### Finding the pressure that gives Co3NiSi8 (Cmmm) a prescribed density

The density of Co3NiSi8 (Cmmm) is to be brought to 5.152 g/cm³, with a tolerance of 0.020 g/cm³, by varying the pressure. All values are obtained from PET-MAD-S 1.6 calculations in UPET 0.3.1. Calculations can be carried out at the following settings only: 0, 4, 8 and 16 GPa.

The first run, at 0 GPa, gives 5.076 g/cm³. The next setting is fixed by the observation that pressure raises the density. As the present value is too low, the run is made at 8 GPa. It gives 5.305 g/cm³. A straight-line estimate from the last two runs gives approximately 2.7 GPa. The nearest possible setting, 4 GPa, is taken, and a value of 5.196 g/cm³ results. Between 0 GPa and 4 GPa, which are neighbours among the available settings, the result passes through 5.152 g/cm³. Neither value is within the tolerance, however. The setting 4 GPa comes closest, giving 5.196 g/cm³. If a straight line is drawn between the two results, the target is met at about 2.5 GPa.